In this example we have 16 crystals of three elements and want to find one whose formation energy is −0.8523 eV/atom, within 0.1000 eV/atom. The formation energy is calculated for one candidate at a time, using r2SCAN in VASP 6.6.1. Earlier calculations have already provided the mean nearest-neighbour distance for every candidate, as shown in the table below.

\begin{tabular}{lrr}
\hline
candidate & structure & mean nearest-neighbour distance (Å) \\
\hline
ZrNiO3 & R3c & 2.0421 \\
MgHg3S4 & Pm & 2.5096 \\
Zr3TiS8 & Pmm2 & 2.4387 \\
PtSnTe4 & P2/m & 2.8033 \\
VMoB2 & Amm2 & 2.0472 \\
Ga2HgTe4 & I-4 & 2.6704 \\
K2SiO3 & Cmcm & 2.0410 \\
TaNbSi2 & P4/mmm & 2.5655 \\
HfVO4 & P2\_12\_12 & 1.9231 \\
Ta2RuN3 & P3 & 2.0656 \\
ZnCd3S4 & Cm & 2.4405 \\
Zn5TeS4 & I-4m2 & 2.3768 \\
Si2Ge3Pb & Pmn2\_1 & 2.4319 \\
CoAu2Sn & Heusler & 2.8392 \\
Rb4Au7Sn2 & R-3m & 2.9392 \\
AlWSe4 & Cmmm & 2.4807 \\
\hline
\end{tabular}

To choose among the candidates, we rely on earlier results for crystals of three elements. In those, a larger mean nearest-neighbour distance has mostly been accompanied by a higher formation energy.

For Zr3TiS8, the first candidate, the result is −1.6244 eV/atom.

That falls short of the target, so we move to a larger mean nearest-neighbour distance and calculate Ga2HgTe4 (2.6704 Å). The result is −0.3707 eV/atom.

From a linear estimate based on the last two results, the target lies at a mean nearest-neighbour distance of about 2.5814 Å. Among those left, TaNbSi2 is nearest (2.5655 Å) and gives −0.1375 eV/atom.

With TaNbSi2, the value went the wrong way, so the mean nearest-neighbour distance cannot be the only thing that counts. The search goes on. To bring the value down toward the target, we pick a crystal with a smaller mean nearest-neighbour distance, namely ZnCd3S4 with 2.4405 Å. It yields −0.8311 eV/atom.

That is close enough to −0.8523 eV/atom, which makes this crystal the one we wanted. We needed four runs to find it.